**Finding the pressure that gives Be2PtRu (P4/mmm) the mean nearest-neighbour distance we want**

You wanted to know at which pressure Be2PtRu (P4/mmm) has a mean nearest-neighbour distance of 2.4003 Å, to within 0.0005 Å. I ran PBE in SIESTA at several settings to find out. The setup allows runs at 0, 2, 4, 6 and 8 GPa, but not at any other setting.

I started at 0 GPa, which gave 2.4036 Å. With the current value too high, and given that pressure usually brings the atoms closer together, the sensible next step was 2 GPa. It produced 2.4005 Å. The target is met at 2 GPa, with 2.4005 Å, and the search took two runs.